### Pressure needed for a given lattice parameter c in Si3Ge2SnC2 (Pm)

For Si3Ge2SnC2 (Pm), the pressure is sought at which the lattice parameter c comes to 7.9667 Å (within 0.0100 Å). The runs use PBEsol in GPAW. Runs are possible only at the following settings: 0, 5, 10, 15 and 20 GPa.

At 0 GPa the first run gives 8.1064 Å. The result so far is too high. As pressure usually shortens the lattice parameters, the search moves to 10 GPa, which yields 7.9626 Å. This matches the target of 7.9667 Å within the tolerance, so the search ends after two runs.